**A crystal among sheets that contain gallium with the target ionisation energy**

I went looking among 8 sheets that contain gallium for one with an ionisation energy of 6.1 eV (tolerance 0.1 eV), running GPAW 26.7.0 with PBE+D3(BJ) on one candidate after another.

From earlier calculations, the mean nearest-neighbour distance of each candidate is already known:

```
candidate                         form  mean nearest-neighbour distance (Å)
GaIn2Se3                  single layer                                 2.56
GaInTeSe                  single layer                                 2.63
Ga5InTe6                      2 layers                                 2.59
AlGaCl6                       2 layers                                 2.34
GaIn3Se3S                     2 layers                                 2.55
GaInSeS     parallel, Se over a hollow                                 2.51
GaInS2                        4 layers                                 2.45
Ta2GaBiSe8                    2 layers                                 2.50
```

Earlier results for sheets that contain gallium show that those with a larger mean nearest-neighbour distance mostly have a lower ionisation energy, so I used that to guide my choice. The first crystal I calculated was Ta2GaBiSe8, which gave 5.4 eV. That was too low. I tried GaInS2 next, with a mean nearest-neighbour distance of 2.45 Å, which is smaller, and found 5.7 eV. Too low. Next I took AlGaCl6, whose mean nearest-neighbour distance is smaller (2.34 Å), and got 7.8 eV. After three runs, I have to stop the search without a match. Going by the results so far and the rule I used to pick candidates, the crystal we want should have a mean nearest-neighbour distance between 2.34 Å and 2.45 Å, but none of the candidates I haven't tried yet falls in that range. The closest I got was GaInS2's, at 5.7 eV.